**Screening of point defects in crystals that contain tin for a target maximum gap near the Fermi level**

The search covers 12 point defects in crystals that contain tin, with the aim of finding a maximum gap near the Fermi level of 1.299 eV (tolerance 0.070 eV). Candidates were calculated one after another with GFN1-xTB in tblite 0.8.0. The candidates and their changes in volume per atom, as obtained in earlier calculations, are as follows.

```
candidate	crystal structure	defect	change in volume (%)
Si3Ge6Sn	Cm	P-doped, cell of 30 atoms	-0.78
Si5SnC6	P3m1	In-doped, cell of 36 atoms	1.48
Si5Ge6Sn	C2	Sb-doped, cell of 48 atoms	-0.03
Si7Ge8Sn	Cm	Sb-doped, cell of 32 atoms	1.02
Si4Ge5Sn	Cm	C-doped, cell of 30 atoms	-4.96
Si6SnC7	R3m	4.76% P	2.45
Si4SnC5	R3m	Ge-doped, cell of 30 atoms	0.58
Si3SnC4	P3m1	Sb-doped, −1.5% biaxial strain in the (0001) plane, cell of 32 atoms	1.50
Si11Sn	Cm	As-doped, cell of 36 atoms	-0.52
Si8GeSn	R3m	Bi-doped, cell of 40 atoms	0.31
Si5SnN8	Pm	Ge-doped, cell of 28 atoms	1.37
Si7SnC8	R3m	14.3% Ga	2.39
```

Within point defects in crystals that contain tin, earlier results link a larger change in volume per atom to a larger maximum gap near the Fermi level in most cases. The candidates were chosen on this basis.

First, Sb-doped Si7Ge8Sn was calculated. The result is 0.269 eV. This is below the target, so a crystal with a larger change in volume per atom was chosen next: Si6SnC7 with 4.76% P, whose change in volume per atom is 2.45 %. It gives 1.239 eV. With this result within the tolerance, the search is complete. It required two runs.